Target: a transverse speed of sound of 2.6 km/s, within 0.1 km/s, from a pool of 9 crystals of three elements. Each run covers one candidate, using PBEsol in GPAW.

The table below lists the mean atomic mass of each candidate, which is already known.

| candidate | mean atomic mass (u) |
|---|---|
| MoSi3C4 (P3m1) | 29 |
| TiAl2Pt (P3m1) | 74 |
| TiTaRu2 (P4/mmm) | 108 |
| Al2InSb3 (I-4m2) | 89 |
| W2MoC3 (P-6m2) | 83 |
| NaAuTe (P6_3/mmc) | 116 |
| HfSnO4 (Cmmm) | 60 |
| CaMgS2 (P4/mmm) | 32 |
| MgPdBi (half-Heusler) | 113 |

The choice is guided by earlier results for crystals of three elements: where the mean atomic mass is higher, the transverse speed of sound is mostly lower. For MoSi3C4, the first candidate, the result is 5.7 km/s. Too high. Moving to a higher mean atomic mass, we try TiTaRu2 (108 u) and get 2.7 km/s. That matches the target of 2.6 km/s, and the search among crystals stops here.